The question considered here is which biaxial strain in the (111) plane gives CuBC4N4 (P-43m) an in-plane stress of −1.215 GPa, to within 0.100 GPa. It is answered with PET-OMAD-S calculations carried out in UPET. The set of settings at which calculations were possible is limited to -2.4, -1.2, +1.2 and +2.4 %.

The first calculation, at +1.2 %, gives 0.529 GPa. Given that the present result is too high, and given that more stretching needs more tensile stress, the appropriate next setting is −1.2 %. It gives −0.699 GPa. A straight line through the preceding two runs meets the target at approximately −2.2 %. Since −2.4 % is the nearest setting available, the calculation is made there, giving −1.238 GPa. The target is thus reached within the tolerance, and the search ends here.